Among 11 crystals of space group P3, we seek one whose band gap is 4.8 eV, to within 0.2 eV. Runs in VASP with r2SCAN give the band gap candidate by candidate.

Earlier calculations give the mean nearest-neighbour distance of each candidate:

```
candidate         mean nearest-neighbour distance (Å)
Ta2RuN3                                          2.07
Ti2GeSnO8                                        1.78
TiSi2GeO8                                        1.64
ZrSi2GeO8                                        1.65
KNaTeO3                                          2.09
Ta2NbN3                                          2.08
Sc3Al3Ga3In2BN12                                 1.90
Ta2VN3                                           2.03
ZrTiSi2O8                                        1.71
Ta3Mo3C2N                                        2.11
HfSi2GeO8                                        1.65
```

Among crystals of space group P3, earlier results show that a larger mean nearest-neighbour distance mostly goes with a smaller band gap. This guides the choice.

1. The search begins with HfSi2GeO8, whose band gap is 5.2 eV.
2. The result exceeds the target. We move to a larger mean nearest-neighbour distance and pick ZrTiSi2O8 (1.71 Å), which gives 4.7 eV.

This is the crystal sought. The search takes two runs in all.